Search over biaxial strain in the (0001) plane for Zn3TeS2 (P3m1): the strain normal to the plane should come to -0.55 % within 0.10 %. Calculations: PET-OMAD-S, UPET. The available settings are -2, -1, +1 and +2 %, and no runs can be made at other values.

The first run, at +2 %, gives -1.27 %. The last result is too low, and a crystal that is stretched in a plane usually gets thinner across it. The next run therefore uses +1 % and gives -0.60 %. This meets the target within the tolerance, and no further runs are needed.